At which strain along [0001] under uniaxial stress does Ti3GeO8 (P312) have a minimum direct gap of 5.14 eV, to within 0.01 eV? Calculations with HSE06 in VASP are used to answer this. Before these calculations, all structures were relaxed with PBEsol. We can run the calculations at -4.5, -3, -1.5 and 0 %, and at no other settings.

A first run at −4.5 % comes out at 5.26 eV. Starting from an end setting gave a result that is too high. The search therefore proceeds in the one direction left open, to −3 %, where the result is 5.24 eV.

Going further in the same direction, the run at 0 % gives 5.13 eV. Here the result falls within the tolerance around the target 5.14 eV, and the search ends. Between the runs, an interpolation puts exactly 5.14 eV at about −0.27 %.